Question: at which biaxial strain in the (0001) plane does ZrHf2S6 (R-3) reach a band gap of 0.552 eV, to within 0.008 eV? The answer comes from LDA calculations run in FLEUR. The crystal structures were relaxed with PBE+D3(BJ) before these calculations. Runs exist for -1, 0, +1 and +2 % and for no other settings.

At 0 %, the first result is 0.615 eV. The target is lower than that, but one point isn't enough to know which way to go. A run at +2 % gives 0.722 eV. Going by a straight line through the last two runs, the target should be at about -1.2 %. Running at the nearest setting, -1 %, gives 0.555 eV. It is within the tolerance, so the search is done after three runs.